**Finding a target volume per atom among crystals of three elements**

The aim is to find, among 12 crystals of three elements, one with a volume per atom of 22.683 Å³, to within 0.500 Å³. Candidates are calculated one after another with PBE, using VASP 6.6.1. The mean atomic mass of each candidate is already known and is listed below.

```
candidate	structure	mean atomic mass (u)
ZrHf3O8	Cmmm	63
Al2BN3	Cmc2_1	18
LaRu2Ge2	I4/mmm	97
Cr3PdSi6	C2/m	43
GaAuSe2	P3m1	106
Zr6BiSb	P-6m2	110
HoAl9Ni	P6_3/mmc	42
Zn8Ag3Au5	Pm-3m	114
In2Au3Sb	C2/m	157
Zr2NbN3	P-3m1	53
VCrO4	I4_1md	28
ErNiAs	P6_3/mmc	100
```

The choice is guided by a trend seen earlier for crystals of three elements. Those with a higher mean atomic mass mostly show a larger volume per atom.

Candidate 1 is Al2BN3. The calculation gives 8.877 Å³. Too low, so a higher mean atomic mass is wanted next. Zn8Ag3Au5, with 114 u, gives 16.134 Å³. The value falls short, so the next choice is In2Au3Sb, with a higher mean atomic mass of 157 u. It comes out at 22.659 Å³. That matches the target 22.683 Å³ within the tolerance, and the search ends after three runs.